**Searching crystals that contain lead for a target mean nearest-neighbour distance**

Among 10 crystals that contain lead, one with a mean nearest-neighbour distance of 2.476 Å is sought. The tolerance is 0.030 Å. Candidates are calculated one after the other with MACE-MPA-0 in MACE 0.3.16.

For all candidates, the mean atomic mass is known in advance. The values follow.

```
candidate          mean atomic mass (u)
PbO2 (Pbcn)                          80
Sr3PbO (Pm-3m)                       97
Pb6SeS5 (C2/m)                      124
MgHfTiPbO6 (R3m)                     55
Hg6PbS7 (R3m)                       117
Ag2GePbS4 (Ama2)                     78
ZrRuPb2O6 (I4mm)                     70
SrZr3Pb2O9 (Amm2)                    61
Hg3PbS4 (R3m)                       117
ZnPbSeS (R3m)                        96
```

Among crystals that contain lead, a higher mean atomic mass mostly goes with a larger mean nearest-neighbour distance. Earlier results show this. The choice of candidate follows from it.

1. First candidate: Sr3PbO. The calculation gives 2.810 Å.
2. The result is above the target. So a crystal with a lower mean atomic mass comes next: ZrRuPb2O6, at 70 u. It yields 2.150 Å.
3. The last two results define a straight line. It reaches the target at a mean atomic mass of roughly 83 u. PbO2, at 80 u, is the nearest remaining crystal. It yields 2.183 Å.
4. Too low. The next pick is ZnPbSeS, whose mean atomic mass is higher, at 96 u. The result is 2.543 Å.

In total, four runs were made. None produced the wanted crystal. Judging by the results and the guiding rule, the mean atomic mass sought lies between 80 u and 96 u. No remaining candidate has a mean atomic mass in that span. The closest value, 2.543 Å, belongs to ZnPbSeS.